For AlGa2N3 (P3m1), the aim is to find the biaxial strain in the (0001) plane at which the phonon-limited hole mobility at 300 K normal to the strained plane comes to 198.31 cm²/(V s) within 10.00 cm²/(V s). Calculations with PBEsol, carried out in Quantum ESPRESSO, settle the matter. For the mobility, the bands were fitted to HSE06 in VASP, and the electron–phonon couplings come from a GGA in Quantum ESPRESSO. Runs are possible at no settings other than 0, +1, +2 and +3 %, so the question can be answered only to within the spacing of this set.

Starting at +2 %, one obtains 168.94 cm²/(V s). As the result is too low and one run is not enough to tell the direction, we try +1 % next, which gives 30.00 cm²/(V s).

This moved away from the target, so we turn to the other side and try +3 %, which gives 237.82 cm²/(V s). Although the results for +2 % and +3 %, which are neighbours among the available settings, bracket 198.31 cm²/(V s), neither falls within the tolerance, and the search closes without success. The closer result belongs to +2 %, at 168.94 cm²/(V s), and a linear interpolation places the target at roughly +2.4 %.